## Finding the strain along [010] under uniaxial stress that sets the uniaxial stress of Ti3Co2Si3 (Cmcm)

At which strain along [010] under uniaxial stress does the uniaxial stress of Ti3Co2Si3 (Cmcm) reach -4.602 GPa, within 0.400 GPa? We answer this with PET-OMat-S calculations in UPET. The available settings are -2.4, -1.2, +1.2 and +2.4 %. No other settings can be run.

At -1.2 %, the first run gives -2.196 GPa.
The value so far is too high. Since more stretching needs more tensile stress, the next setting is -2.4 %. It gives -4.508 GPa.
That matches -4.602 GPa within the tolerance, and the search is done.